Using VASP and PBEsol, the Young's modulus is calculated for candidates from a set of 9 crystals of space group P2_1/m that contain oxygen, one at a time, until a value within 7 GPa of 40 GPa is found. The formation energy of each candidate, known from earlier calculations, is listed below.

| candidate | formation energy (eV/atom) |
|---|---|
| MgZnCdO3 | −1.7130 |
| NaHO | −1.3699 |
| ZrHfO4 | −3.5923 |
| WMoO6 | −2.1043 |
| LuScO3 | −3.6567 |
| LuYO3 | −3.7055 |
| SrTeO3 | −2.0176 |
| TiSnO3 | −2.4048 |
| Li2H4BrClO2 | −1.3984 |

Among crystals of space group P2_1/m that contain oxygen, a higher formation energy has mostly gone with a lower Young's modulus in earlier results. The next candidate is chosen on this basis.

The search begins with LuScO3, which gives 129 GPa.

Since the value exceeds the target, the search moves to a higher formation energy. TiSnO3, at −2.4048 eV/atom, gives 70 GPa.

The two most recent results, on a straight line, reach the target at a formation energy of approximately −1.7682 eV/atom. Calculated next: MgZnCdO3 (−1.7130 eV/atom), with 160 GPa.

Contrary to the guiding assumption, MgZnCdO3 gives a value further from the target. Formation energy alone does not account for the result. Further candidates are calculated. To lower the result, NaHO is chosen, whose formation energy is higher (−1.3699 eV/atom). Its value is 39 GPa.

The search is complete: the crystal sought has been identified after four runs.